This search covers 13 crystals of three elements. It seeks a formation energy of -1.3375 eV/atom (tolerance 0.0500 eV/atom) and calculates it with PBEsol in SIESTA for one candidate at a time. Earlier calculations give the following mean nearest-neighbour distance for the candidates.

```
candidate,mean nearest-neighbour distance (Å)
Al2GaP3 (I-4m2),2.375
Mg3Te2S (C2/m),2.782
Zn2CdO3 (P6_3mc),2.000
CuAg2Mo2 (I4mm),2.661
Ti3SiC2 (P6_3/mmc),2.195
BaPbO3 (I4/mcm),2.296
AlWSe4 (Cmmm),2.487
Al3Ni2Ag (P4/mmm),2.533
In8CdPt (C222),2.791
Zn3CdO4 (Cm),1.993
ZrCrN2 (P-6),2.001
VWN2 (C2/c),2.106
YNb6Sn6 (P6/mmm),2.919
```

Among crystals of three elements, a larger mean nearest-neighbour distance has mostly gone with a higher formation energy in earlier results, and the choice follows this.

The search starts with In8CdPt, which gives -0.0773 eV/atom. The result exceeds the target, so the search moves to a smaller mean nearest-neighbour distance: VWN2 (2.106 Å) yields -1.0747 eV/atom. That is too high, so a crystal with a smaller mean nearest-neighbour distance is next: Zn2CdO3, at 2.000 Å. It gives -1.3250 eV/atom. This is the crystal that was sought, and the search ends.